For 8 crystals of space group P-3m1 that contain sulfur, r2SCAN calculations in the unnamed plane-wave code determine the maximum zone-centre phonon frequency without LO shift one crystal at a time until one matches 249 cm⁻¹ within 3 cm⁻¹.

The following table gives the known mean atomic mass for all candidates.

| candidate | mean atomic mass (u) |
|---|---|
| Pb3TeS2 | 136 |
| KTiS2 | 38 |
| Ge3TeS2 | 68 |
| Cd3TeS2 | 88 |
| Y2S3 | 55 |
| Ba3SeS2 | 93 |
| CdPb2SeS2 | 112 |
| Hg2SnS3 | 103 |

The search draws on a trend from earlier results: crystals of space group P-3m1 that contain sulfur with a higher mean atomic mass mostly have a lower maximum zone-centre phonon frequency without LO shift.

We start with Ba3SeS2, whose maximum zone-centre phonon frequency without LO shift comes out as 231 cm⁻¹.

Too low, so we choose Cd3TeS2, whose mean atomic mass is lower at 88 u. Its result is 249 cm⁻¹.

That matches the target of 249 cm⁻¹ within the tolerance, and the search ends after two runs.